Searching sheets that contain selenium for a chosen interlayer binding energy

Task: pick out, from 11 sheets that contain selenium, one with an interlayer binding energy of 0.311 J/m² (within 0.006 J/m²). The interlayer binding energy comes from r2SCAN+D3(BJ) runs in GPAW 26.7.0, one crystal per run. Each candidate's layer spacing is already known from earlier work. Here they are.

```
candidate                              form  layer spacing (Å)
BiSbSe3             turned 180°, Se over Sb               9.81
GaInSeS                parallel, Se over In               8.12
SnSe2                  parallel, Se over Sn               6.36
Al2SeS                  parallel, Se over S               8.66
GeSe2      turned 180°, Se over a deeper Se               6.15
HfTeSe              turned 180°, Se over Hf               6.59
HfSeS                  parallel, Se over Hf               6.20
Ga2TeSe          parallel, Te over a hollow               8.25
In2SeS            parallel, S over a hollow               8.32
GaInTeSe            turned 180°, Te over Se               9.21
TiSe2      turned 180°, Se over a deeper Se               6.19
```

Among sheets that contain selenium, a larger layer spacing mostly goes with a lower interlayer binding energy. We use this to choose the next candidate. We begin with In2SeS. It gives 0.250 J/m². That is too low. So we pick a crystal with a smaller layer spacing: HfTeSe, whose layer spacing is 6.59 Å. It gives 0.305 J/m². This crystal meets the target of 0.311 J/m². The search is complete.